Tuning the mean nearest-neighbour distance of SiGe2 (C2/m) by biaxial strain in the (001) plane

Sought: the biaxial strain in the (001) plane at which SiGe2 (C2/m) has a mean nearest-neighbour distance of 2.3902 Å, within 0.0007 Å. Calculated with PET-MAD-S 1.6 in UPET 0.3.1. The available settings are limited to -0.5, 0, +0.5 and +1 %.

The search starts at 0 %, with a result of 2.3853 Å. The value so far is too low. Since stretching a crystal usually moves its atoms apart, the next run uses +0.5 %, which gives 2.3900 Å. This meets the target within the tolerance. The search ends after two runs.